Target for this search: a maximum zone-centre phonon frequency without LO shift of 558 cm⁻¹, within 100 cm⁻¹, among 12 crystals that contain indium. The candidates are calculated one by one with SevenNet-l3i5+D3(BJ) in SevenNet 0.13.0. The mean atomic mass is already known for every candidate and is listed below.

| candidate | structure | mean atomic mass (u) |
|---|---|---|
| Ga2InSb3 | P6_3mc | 103.26 |
| Sc2AlInO6 | P-6m2 | 32.77 |
| GaIn5Se6 | Cm | 93.14 |
| AlInO3 | Cm | 37.96 |
| Na2InH4IO4 | P4/nmm | 29.64 |
| AlInCdO4 | R3m | 45.46 |
| ScGaIn2O6 | R3 | 44.03 |
| AlInP2 | P-4m2 | 50.94 |
| AlInP2 | R3m | 50.94 |
| Na2InH4BrO4 | P4/nmm | 25.73 |
| GaInAs2 | P-4m2 | 83.60 |
| La2In2N3F3 | Pm | 60.65 |

For crystals that contain indium, previous results indicate that the maximum zone-centre phonon frequency without LO shift is mostly lower when the mean atomic mass is higher. This is used to order the candidates.

Starting with Na2InH4BrO4, the result was 3558 cm⁻¹.

The result exceeds the target. The next candidate is therefore GaIn5Se6, whose mean atomic mass is higher at 93.14 u. Its result was 246 cm⁻¹.

A linear estimate from the last two results placed the target at a mean atomic mass of about 86.79 u. The nearest candidate left was GaInAs2 (83.60 u), which gave 224 cm⁻¹.

Against expectation, GaInAs2 gave a result further from the target. The mean atomic mass does not account for everything, and the search goes on. As the value is too low, the search moved to a lower mean atomic mass, choosing La2In2N3F3 (60.65 u). The calculation gave 615 cm⁻¹.

This identifies the crystal in question, and no further candidates were examined.